This search went through 13 crystals with the zinc-blende structure to find one with a bulk modulus of 62.4 GPa, within 7.0 GPa, with the bulk modulus obtained for each candidate in turn from r2SCAN+rVV10 calculations in VASP 6.6.1. Before the search began, we collected the mean nearest-neighbour distance of each candidate from earlier calculations, as shown in the table.

```
candidate	mean nearest-neighbour distance (Å)
HgS	2.56
InN	2.16
ScN	2.11
SiGe	2.40
GeC	1.98
YN	2.28
GaN	1.95
SiC	1.88
BAs	2.07
BN	1.56
ZrC	2.20
BP	1.96
InAs	2.64
```

The choice of the next candidate followed earlier results for crystals with the zinc-blende structure, in which a larger mean nearest-neighbour distance was mostly accompanied by a lower bulk modulus.

GaN was taken first, and its bulk modulus came out at 194.7 GPa. With the result too high, we chose YN, whose mean nearest-neighbour distance of 2.28 Å was larger. Its calculation gave 120.2 GPa. A linear estimate from the last two results placed the target near a mean nearest-neighbour distance of 2.54 Å. The closest remaining candidate was HgS (2.56 Å), which gave 61.3 GPa. That result matched 62.4 GPa within the tolerance, so the search stopped after three runs.